Calculations with SevenNet-0 in SevenNet 0.13.0 were used to find, among 13 crystals that contain nitrogen, one whose density is 6.90 g/cm³, within 0.30 g/cm³. One candidate was calculated at a time. The following table lists the mean atomic mass of each candidate, as already known:

| candidate | structure | mean atomic mass (u) |
|---|---|---|
| HfTaN2 | C2 | 97 |
| Ti4C3N | Pm-3m | 30 |
| Al5InN6 | Cm | 28 |
| Sc2AlN3 | P-3m1 | 26 |
| ZrHfTi2N4 | P4mm | 53 |
| Ti4CN3 | R-3m | 31 |
| Sc2AlN3 | Immm | 26 |
| Hf2Ti2TaN5 | R3m | 70 |
| NbVCN | P3m1 | 42 |
| YAl2Ga2InN6 | Cm | 40 |
| Sc2GaIn3N6 | P4mm | 49 |
| Zr3HfAlInN2 | P3m1 | 78 |
| Y3Sc2InN6 | Cm | 46 |

Earlier results for crystals that contain nitrogen show that those with a higher mean atomic mass mostly have a higher density, and this was used to guide the choice of candidates.

1. For HfTaN2, the first candidate, the density came out as 14.24 g/cm³.
2. To bring the result down, NbVCN was taken next, as its mean atomic mass of 42 u is lower. It gave 6.76 g/cm³.

This lies within the tolerance, and the search was stopped after two runs, with this crystal as the result.